## Tuning the shortest interatomic distance of CsBi2 (cubic Laves) by pressure

The question addressed is which pressure gives CsBi2 (cubic Laves) a shortest interatomic distance of 3.26 Å to within 0.01 Å. The answer comes from a series of PBEsol calculations in the unnamed code. Runs are possible only at the following settings: -1, 0, 0.3, 0.7, 1.5, 3, 5, 7.5 and 10 GPa.

The initial run is made at 0.3 GPa and returns 3.39 Å. The latest result is too high. The next setting is taken from the side indicated by the fact that pressure usually brings the atoms closer together, so the search proceeds to 1.5 GPa, where the value is 3.35 Å.

Following a straight line through the previous two runs, the target should lie near 4.20 GPa. The nearest setting that can be used is 5 GPa, and it yields 3.27 Å. Since the result falls inside the tolerance, the search is complete after three runs.

All of these runs are collected in the following table, in the sequence in which they were carried out.

| pressure (GPa) | shortest distance (Å) |
|---|---|
| 0.3 | 3.39 |
| 1.5 | 3.35 |
| 5 | 3.27 |